## A search among crystals of space group Pm-3 for a chosen transverse speed of sound

The question was which of 12 crystals of space group Pm-3 had a transverse speed of sound of 3.7 km/s, within 0.1 km/s. The transverse speed of sound was calculated with PBEsol in VASP, one candidate at a time. For every candidate, the mean atomic mass had been known beforehand. The values are given below.

| candidate | mean atomic mass (u) |
|---|---|
| IrMo7 | 107.98 |
| Cr6InSi | 56.86 |
| Nb6SnSb | 99.74 |
| Nb6SiPb | 99.09 |
| Nb6IrSn | 108.55 |
| AlPtMo6 | 99.72 |
| IrW7 | 184.89 |
| Ta6SiGe | 148.30 |
| Mo6SiGe | 84.55 |
| V6CoRh | 58.44 |
| Nb6AlIr | 97.08 |
| Nb6BiSb | 111.02 |

Among crystals of space group Pm-3, a higher mean atomic mass had mostly gone with a lower transverse speed of sound in earlier results. The choice of candidates followed this trend.

A first calculation, for Nb6SiPb, gave a transverse speed of sound of 2.8 km/s. Since the result was too low, the search moved to Cr6InSi, a crystal with a lower mean atomic mass of 56.86 u. Its value was 3.9 km/s. A linear estimate from the last two results placed the target near a mean atomic mass of 64.54 u. The closest remaining candidate was V6CoRh, with 58.44 u, which gave 3.9 km/s. The result exceeded the target, and a candidate with a higher mean atomic mass was chosen, Mo6SiGe at 84.55 u. This gave 3.7 km/s. The crystal examined last was accordingly the one being looked for.